For ScAlMgO4 (R3m), which pressure brings the lattice parameter c to 25.4775 Å, give or take 0.0200 Å? We find out by running rigid-ion Morse in LAMMPS 22 Jul 2025. Keep in mind that the runs are limited to 0, 2, 4 and 8 GPa.

The first run, at 8 GPa, gives 25.1403 Å. The current value is too low. From physics, pressure usually shortens the lattice parameters, so the search moves on to 2 GPa. The result is 25.3813 Å.

From a linear estimate, the target should lie near -0.4 GPa. The closest setting available is 0 GPa, giving 25.4688 Å. This lands close enough to 25.4775 Å, and we stop.